The aim is to find the pressure at which the lattice parameter a of MnNi (Amm2) reaches 4.0673 Å, within 0.0030 Å. This is determined by calculations with SevenNet-l3i5 in SevenNet. No settings other than 0, 5, 10 and 15 GPa are accessible to calculation.

The first run, at 15 GPa, gives 4.0514 Å. At this stage the result was too low. It is known that pressure usually shortens the lattice parameters. Accordingly, the search moved to 5 GPa, where the calculated value was 4.0845 Å. The straight line through the two most recent points crosses the target at about 10.2 GPa. A run at 10 GPa, the nearest available setting, gives 4.0657 Å. This satisfies the tolerance. In total the search comprised three runs.

All calculations described above are summarized below in chronological order.

| pressure (GPa) | a (Å) |
|---|---|
| 15 | 4.0514 |
| 5 | 4.0845 |
| 10 | 4.0657 |